Among 14 crystals of space group R-3m, one with a volume per atom of 15.55 Å³, within 0.70 Å³, is sought. Calculations use HSE06 in the unnamed code, for one candidate at a time. We already know the mean atomic mass of every candidate. The values are listed here.

```
candidate	mean atomic mass (u)
Mg2InN	44.36
CuAuO2	73.13
MgSn2Sb2	101.05
Cd2HgO3	78.90
InCu2N	63.98
AlGaAg2O4	47.06
AlGaCu2O4	35.97
Au3Pt2	196.21
InSb	118.29
AlGaAu2O4	69.33
AlAgO2	41.71
AlInAu2O4	74.97
CaPd4O8	45.67
MgPd4O8	44.46
```

Earlier work on crystals of space group R-3m shows a trend. A higher mean atomic mass mostly comes with a larger volume per atom. The next candidate is chosen with this in mind. We start with CuAuO2. The calculated volume per atom is 14.10 Å³. This is too low. So a crystal with a higher mean atomic mass is next: Cd2HgO3, with a mean atomic mass of 78.90 u. It gives 15.19 Å³. The crystal matches the target within the tolerance. The search ends.